We have 10 crystals that contain copper and want one whose density is 10.3 g/cm³, plus or minus 0.2 g/cm³. One candidate at a time, we calculate it with PET-OMat-S in UPET. Here's the mean atomic mass of each candidate, known before we start.

```
candidate	mean atomic mass (u)
Cu2SnTe3 (Imm2)	104.77
La4Al12CuAgAu2 (I4mm)	72.24
MgCd3Cu2O6 (P3m1)	48.72
CuAu3Sn4 (P-3m1)	141.16
MgCu2S2 (I4/mmm)	43.10
NiCu7 (Fm-3m)	62.94
PrAl3Cu (I4mm)	57.08
Cu3Ir (I4/mmm)	95.71
CuGeP2 (I-42d)	49.53
Cu5RhMo2 (Amm2)	76.57
```

The choice is guided by earlier results for crystals that contain copper, in which a higher mean atomic mass mostly came with a higher density.

Let's begin with MgCu2S2. Its density is 4.5 g/cm³. Since that's too low, we look for a higher mean atomic mass. For Cu2SnTe3 the mean atomic mass is 104.77 u, and the result is 5.9 g/cm³. We're under the target, so the next candidate should have a higher mean atomic mass. CuAu3Sn4 has 141.16 u, and it comes out at 10.3 g/cm³. Since the result is within the tolerance of the target value, this is the crystal we wanted.